**Step by step: choosing the strain along [111] under uniaxial stress for a wanted uniaxial stress in ZnTe (zinc blende)**

In this example, the question is at which strain along [111] under uniaxial stress the uniaxial stress of ZnTe (zinc blende) reaches 0.709 GPa, within 0.100 GPa. To answer it, we run calculations with r2SCAN in the unnamed plane-wave code. Keep in mind that runs can only be done at the following settings: -1.6, -0.8, +0.8 and +1.6 %.

The first calculation, at -1.6 %, gives -1.327 GPa.

So far the value is too low. Since more stretching needs more tensile stress, the next setting should lie on the side this points to, so we try +0.8 %. It gives 0.657 GPa. We are now within the tolerance, which ends the search after two runs.